We search for the biaxial strain in the (010) plane that brings the volume per atom of Si2GeSn3N8 (Pm) to 13.82 Å³ within 0.03 Å³, using SevenNet-0 in SevenNet. We can run calculations only at -1.6, -0.8, 0, +0.8 and +1.6 %.

At 0 %, the first run yields 14.15 Å³. The current result is too high, and stretching a crystal usually gives it more volume. The search therefore tries -0.8 % next and obtains 13.99 Å³. The straight line through the two latest runs hits the target at about -1.65 %. We take -1.6 %, the nearest setting, and obtain 13.83 Å³. That result meets the tolerance, and the search ends after three runs.